Screening films with (001) faces that contain tellurium for a target electron affinity

This search examines 9 films with (001) faces that contain tellurium for an electron affinity of 2.6 eV, with a tolerance of 0.1 eV. Each candidate is calculated individually with HSE06, using VASP. The geometries were taken from an earlier relaxation with PBEsol.

Earlier calculations provide the band gap for every candidate, as given in the following table.

```
candidate,crystal structure,film,band gap (eV)
HfTiTeO3(001),–,"7 Å, Te at the surface",1.105
RhAsTe(001),P2_13,15.4 Å,0.606
RbHfAgTe3(001),P2_1/m,10.0 Å,1.483
PbTe(001),rock salt,12.9 Å,1.498
CaTe(001),rock salt,18.9 Å,2.411
Ag2Te(001),P2_1/c,3.8 Å,0.484
Os3Te2Se4(001),–,"9 Å, Te at the surface",0.776
TeO2(001),P4_32_12,7.4 Å,4.628
PdPtTe4(001),P2_1/c,6.6 Å,0.554
```

In earlier results for films with (001) faces that contain tellurium, the crystals with a larger band gap mostly have a smaller electron affinity. The search makes use of this.

PdPtTe4(001) is calculated first. Its electron affinity is 4.6 eV.

This is too high, so a crystal with a larger band gap is taken next. The choice is TeO2(001), with a band gap of 4.628 eV, and it gives 2.3 eV.

Since the result is too low, the search moves to a smaller band gap. The candidate CaTe(001), whose band gap is 2.411 eV, gives 2.7 eV.

It is thus the crystal that was sought, and the search ends here.